Which biaxial strain in the (100) plane gives Al2GaN3 (C222) a mean nearest-neighbour distance of 1.9320 Å? A result within 0.0010 Å counts as a hit. Runs are made with PET-OMat-S in UPET. The runs are limited to 0, +1, +2 and +3 %.

We start at 0 %. The result is 1.9153 Å. So far the result is too low. Since stretching a crystal usually moves its atoms apart, we move to +2 %. The result is 1.9284 Å. The last two runs give a linear estimate of about +2.5 %. The nearest available setting is +3 %. There we get 1.9349 Å. The settings +2 % and +3 % are neighbours. The target of 1.9320 Å lies between their results. Neither result is within the tolerance. The closer one is +3 %, with 1.9349 Å. A straight line between the two results reaches 1.9320 Å at about +2.6 %.